Volume per atom of AlCuAgPt (Pmmm) as a function of strain along [001] under uniaxial stress

Runs with PBE in VASP 6.6.1 are used to find the strain along [001] under uniaxial stress at which AlCuAgPt (Pmmm) reaches a volume per atom of 14.87 Å³. A deviation of up to 0.01 Å³ is accepted. The settings available for runs are 0, +1.2, +2.4 and +3.6 %, and no others.

A run at 0 % comes first. It gives 14.81 Å³.
The value so far is too low. We know that stretching a crystal usually gives it more volume. This points to +2.4 % as the next setting. It gives 14.94 Å³.
By a linear estimate, the target lies at about +1.1 %. The next run is at +1.2 %, the nearest available setting. It yields 14.87 Å³.
This is within the tolerance of the target, 14.87 Å³. The search ends here, after three runs.

The table gives each run in the sequence in which it was done.

| strain (%) | volume per atom (Å³) |
|---|---|
| 0 | 14.81 |
| 2.4 | 14.94 |
| 1.2 | 14.87 |